# Finding the pressure that gives AgCl (rock salt) the wanted volume per atom

The question here is what pressure brings the volume per atom of AgCl (rock salt) to 18.3 Å³, to within 0.1 Å³. Calculations with LDA in VASP answer it. The runs are limited to the following settings: 0, 2, 4 and 6 GPa.

At 2 GPa the result is 18.7 Å³.
The value so far is too high. Since pressure lowers the volume per atom, the next run goes to 6 GPa, which gives 17.9 Å³.
The last two runs, joined by a straight line, hit the target at roughly 4.0 GPa. 4 GPa is the nearest setting I can use, and it gives 18.3 Å³.
Close enough to the target of 18.3 Å³. Done after three runs.